### Tuning the bulk modulus of ScAlN2 (P3m1) by biaxial strain in the (0001) plane

For ScAlN2 (P3m1), we look for the biaxial strain in the (0001) plane that gives a bulk modulus of 197 GPa within 2 GPa. The bulk modulus is calculated with PBEsol, using Quantum ESPRESSO 7.5. Runs can be done at -4.5, -3, -1.5 and 0 %, and at no other setting.

Starting at −1.5 %, the calculation gives 174 GPa. The result is too low, and one point does not give a direction. A second run at −4.5 % gives 197 GPa. This is within the tolerance, so the search ends.